Goal: a density of 3.65 g/cm³, within 0.20 g/cm³, among 11 crystals that contain oxygen. Candidates are run singly with LDA+U in the unnamed plane-wave code. Known mean atomic mass for all candidates is listed below.

| candidate | mean atomic mass (u) |
|---|---|
| YAuO2 (P6_3/mmc) | 79.5 |
| SrMgTi2O6 (Fm-3m) | 30.4 |
| ZrGeO4 (P-4m2) | 38.0 |
| NiO (R-3m) | 37.3 |
| SrCaZr2O6 (P4/mmm) | 40.6 |
| MgTiO3 (cubic perovskite) | 24.0 |
| HfTiPb2O6 (P4/mmm) | 73.7 |
| Ba2TiPbO6 (Amm2) | 62.6 |
| Cu2O (Pn-3m) | 47.7 |
| KGe2BiO6 (I-42m) | 48.9 |
| La2MgTiO6 (R-3) | 44.6 |

Earlier results for crystals that contain oxygen mostly pair a higher mean atomic mass with a higher density. The next candidate is chosen on that basis.

1. The search starts with HfTiPb2O6: density is 9.63 g/cm³.
2. The result is above target. Next is MgTiO3, with a lower mean atomic mass of 24.0 u, giving 3.69 g/cm³.

The result lies within the tolerance, so the search stops at this crystal.